Search for a target longitudinal speed of sound among crystals of space group Cm

This section searches 8 crystals of space group Cm for a crystal with a longitudinal speed of sound of 4.15 km/s, allowing a deviation of 0.10 km/s. Calculations with PET-MAD-S 1.6 in UPET are carried out for one candidate after another.

From earlier calculations, the volume per atom is known for every candidate. The values are shown below.

| candidate | volume per atom (Å³) |
|---|---|
| Ba2Sn2N3F3 | 16.569 |
| TiNbCN | 10.492 |
| Zr4Si7Ge | 16.959 |
| Al2Ga4SbAs3P2 | 22.941 |
| Ga3In3SbAs5 | 26.486 |
| Tl3AsSeS2 | 28.641 |
| Zn5Te4Se | 27.279 |
| Si7Ge3Sn2 | 22.902 |

The choice is guided by earlier results for crystals of space group Cm, in which a larger volume per atom was mostly accompanied by a lower longitudinal speed of sound.

For the first candidate, Al2Ga4SbAs3P2, the calculated longitudinal speed of sound is 5.22 km/s. Since the result is above the target, a crystal with a larger volume per atom is chosen next. This is Ga3In3SbAs5, whose volume per atom is 26.486 Å³, and its result is 4.20 km/s. This crystal meets the target of 4.15 km/s within the tolerance, and the search ends after two runs.